**Solution sheet: biaxial strain in the (0001) plane and the density of Mo2TeSe3 (P3m1)**

The target is a density of 7.267 g/cm³ for Mo2TeSe3 (P3m1), within 0.020 g/cm³. The setting to vary is the biaxial strain in the (0001) plane. Each run uses PBE+D3(BJ) in GPAW. Runs are possible only at -1.6, -0.8, 0, +0.8 and +1.6 %.

At 0 %, the first run gives 7.449 g/cm³.

The current value is too high. Physics tells us that stretching a crystal usually lowers its density. This points to +1.6 %, which gives 7.264 g/cm³.

The result is close enough to 7.267 g/cm³. The search ends after two runs.

To hit 7.267 g/cm³ exactly, interpolation suggests a setting of about +1.574 %.